A chosen elastic constant C33 sought among crystals that contain tin

For 15 crystals that contain tin, the aim was to find one with an elastic constant C33 of 66.74 GPa, within 7.00 GPa. The elastic constant C33 was obtained one candidate at a time, with SevenNet-0 in SevenNet.

For each candidate the volume per atom was known beforehand from earlier calculations, as shown in the following table.

| candidate | structure | volume per atom (Å³) |
|---|---|---|
| CoSnBi2O6 | R3 | 13.9 |
| Si3Ge2Sn | P3m1 | 23.5 |
| Co3Sn2Te2 | R-3m | 18.7 |
| Gd2AuSn4 | P-4m2 | 26.9 |
| Li2SnF6 | P-31m | 11.4 |
| CuSnO3 | R-3 | 11.7 |
| SiSn3 | P-4m2 | 31.7 |
| ZrHfSn2O6 | R3m | 15.0 |
| CaMg2Sn2S5 | I4/mmm | 22.4 |
| GaCuSn2O6 | R3 | 11.8 |
| BaSnO2F2 | R3m | 15.3 |
| CsLaSn2O6 | P4/mmm | 14.3 |
| Mg2SiSnP4 | I-4 | 23.4 |
| NaLaSn2O6 | P4/mmm | 13.6 |
| LiInSn2O6 | R3 | 12.4 |

Earlier results for crystals that contain tin show that those with a larger volume per atom mostly have a lower elastic constant C33, and this was used to guide the choice of candidates.

1. For Co3Sn2Te2, the first candidate, the elastic constant C33 came out as 142.68 GPa.
2. The result exceeded the target, and Si3Ge2Sn, whose volume per atom was 23.5 Å³, was chosen for its larger volume per atom. It gave 98.62 GPa.
3. By a linear estimate through the last two results, the target lies at a volume per atom of about 27.0 Å³. Among the remaining candidates, Gd2AuSn4 is closest, at 26.9 Å³, and gave 65.56 GPa.

This crystal is therefore the one that was looked for, and the search was ended there.